The aim is to find which of 10 crystals of two elements has a minimum direct gap of 1.674 eV, to within 0.060 eV. The minimum direct gap is calculated for one candidate at a time with r2SCAN+rVV10 in VASP 6.6.1. Before these calculations, the structures had been relaxed using HSE06+D3.

For each candidate, the mean atomic mass is known in advance:

<table>
<tr><th>candidate</th><th>structure</th><th>mean atomic mass (u)</th></tr>
<tr><td>Sb2S3</td><td>Pnma</td><td>68</td></tr>
<tr><td>MoS2</td><td>R3m</td><td>53</td></tr>
<tr><td>SnS2</td><td>P2_1/c</td><td>61</td></tr>
<tr><td>SiS2</td><td>P2_1/c</td><td>31</td></tr>
<tr><td>HgS</td><td>P3_221</td><td>116</td></tr>
<tr><td>HgO</td><td>Pnma</td><td>108</td></tr>
<tr><td>H3C5</td><td>P2_1/c</td><td>8</td></tr>
<tr><td>Se2C</td><td>Pnma</td><td>57</td></tr>
<tr><td>In2Se3</td><td>P-3m1</td><td>93</td></tr>
<tr><td>Te2C</td><td>Pnma</td><td>89</td></tr>
</table>

Earlier results for crystals of two elements show that those with a higher mean atomic mass mostly have a smaller minimum direct gap, which guides the choice of candidate. The search starts with SnS2, which gives 2.373 eV. The result exceeds the target, so a crystal with a higher mean atomic mass is needed. In2Se3, with 93 u, gives 0.859 eV. On a linear estimate, the target corresponds to a mean atomic mass near 76 u. Among the remaining crystals Sb2S3 is closest, at 68 u, and its result is 1.592 eV. Search closed after three runs. On the evidence gathered, the wanted mean atomic mass should lie between 61 u and 68 u. None of the candidates not yet calculated falls in that window. Of those calculated, Sb2S3 came nearest, at 1.592 eV.